The target was an ionisation energy of 6.4 eV, within 0.1 eV. The candidates were 9 films that contain indium. I calculated one at a time, with PBEsol in GPAW 26.7.0.

Here is the band gap of each candidate from earlier calculations.

```
candidate,crystal structure,film,band gap (eV)
GaInAsN(11-20),P3m1,7.5 Å,0.60
InN(11-20),wurtzite,3.5 Å,1.09
GaInS3(10-10),R32,5.5 Å,1.94
InCu3O2(100),P2,4.5 Å,0.16
NaInSe2(11-20),R-3m,7.9 Å,1.82
GaInTe2(11-20),R-3m,4.2 Å,0.39
AlInAs2(11-20),R3m,8.3 Å,1.13
Al2InP3(11-20),P3m1,7.9 Å,1.32
Al2GaIn2As5(010),Cm,6.2 Å,0.32
```

The choice follows a trend seen for films that contain indium: where the band gap is larger, the ionisation energy is mostly higher too. InCu3O2(100) came first, with a result of 5.0 eV. The result was below the target. So I went to a larger band gap and chose GaInS3(10-10) (1.94 eV). That gave 6.4 eV. This one fits, so I stopped here.